# The maximum atomic spin moment of BeSe (zinc blende) as a function of share of Be replaced by Mn

We searched for the share of Be replaced by Mn that brings the maximum atomic spin moment of BeSe (zinc blende) to 4.43 μB within 0.01 μB, calculating each setting with HSE06 in VASP. The available runs are restricted to 25, 50, 75 and 100 %, and intermediate settings were not computed.

Starting at 75 %, we obtain 4.53 μB. As the result is too high and the direction is not yet known, a second run at 50 % followed, giving 4.50 μB.

Since the value moved toward the target without reaching it, we went on to 25 %, which yields 4.44 μB. The result falls within the tolerance, so no further runs are needed. In total the search took three runs.